Problem: at which isotropic strain does the shortest interatomic distance of ZrC (rock salt) reach 2.38 Å, within 0.01 Å? We answer this with PBEsol calculations in the unnamed plane-wave code. Calculations are available only at the following settings: -1, 0, +1 and +2 %.

The first run, at −1 %, gives 2.31 Å. Recall that stretching the lattice lengthens the bonds. The value so far being too low, the next run takes +1 %, and the result is 2.36 Å.

Drawing a straight line through the last two points gives an estimate of about +1.8 %. We run the nearest setting, +2 %, and get 2.38 Å. Here the result meets the target within the tolerance, and the search is complete after three runs.

All of the runs discussed in the steps above are summarised in the table that follows, in the order they were made.

```
strain (%)  shortest distance (Å)
−1                           2.31
1                            2.36
2                            2.38
```